## On the pressure required for a specified band gap in RbNaPb2Cl6 (P4/mmm)

Calculations with LDA in Quantum ESPRESSO are used to find the pressure at which the band gap of RbNaPb2Cl6 (P4/mmm) matches 1.138 eV, with a tolerance of 0.020 eV. Runs were possible at 0, 1.5, 3 and 6 GPa only, and the discussion below is confined to these settings.

A first run is made at 3 GPa, yielding 1.041 eV.

This value is below the target, and a single run does not reveal in which direction the setting should change. A second calculation is therefore made at 0 GPa, giving 1.432 eV.

As the target is enclosed by the results at 0 GPa and 3 GPa, the search continues at 1.5 GPa, which lies within this interval, and gives 1.135 eV.

The result agrees with the target of 1.138 eV to within the tolerance, so no further runs are required.

Interpolation between the calculated points indicates that exactly 1.138 eV would correspond to a setting of about 1.48 GPa.